Finding the strain along [100] under uniaxial stress that gives CrMoBiSb3 (Pm) a target density

I searched for the strain along [100] under uniaxial stress at which the density of CrMoBiSb3 (Pm) comes to 8.317 g/cm³, with a tolerance of 0.005 g/cm³, running MACE-MPA-0 in MACE 0.3.16. I can only run the calculations at -2.4, -1.2, 0, +1.2 and +2.4 %, so the answer has to come from one of those settings.

My first run was at +1.2 %, which gives 8.251 g/cm³. At this point the value is too low. Since stretching a crystal usually lowers its density, I moved to 0 %, which gave 8.277 g/cm³. The straight line through the last two results hits the target around -1.8 %. The closest setting is -2.4 %, and that gives 8.320 g/cm³. That is within the tolerance, so I stopped there.